**Selecting from crystals that contain yttrium by volume per atom**

Here we search 12 crystals that contain yttrium for a volume per atom of 10.91 Å³ within 0.70 Å³. We run WC calculations in Quantum ESPRESSO, one candidate after the other.

For every candidate we already know the mean atomic mass, as the following table shows.

```
candidate         structure  mean atomic mass (u)
Y2O3                  P-3m1                    45
YSb               rock salt                   105
Y3HfN4                 Cmmm                    63
YAl3                  Fm-3m                    42
YAlO3      cubic perovskite                    33
YTe               rock salt                   108
YScN2                P4/mmm                    40
YP                rock salt                    60
YAl2Si2               P-3m1                    40
YGaCO                P6_3mc                    47
YSn3             Cu3Au type                   111
LaYAl2O6                R32                    38
```

Earlier results for crystals that contain yttrium suggest a trend: a higher mean atomic mass usually comes with a larger volume per atom. The choice of candidates follows this trend. We begin with Y3HfN4, which gives 13.44 Å³. Since we are above the target, we move to a lower mean atomic mass. The candidate is YGaCO (47 u), and it gives 13.51 Å³. Here the rule of thumb fails: YGaCO takes us further from the target. The mean atomic mass alone does not decide the result, but we continue. Since we are above the target, we move to a lower mean atomic mass. The candidate is YAlO3 (33 u), and it gives 9.99 Å³. A straight line through the last two results puts the target at a mean atomic mass of about 37 u. Of the candidates left, LaYAl2O6 comes nearest, with 38 u, and it gives 10.53 Å³. This crystal is the one we were looking for, since its result lies within the tolerance of the target.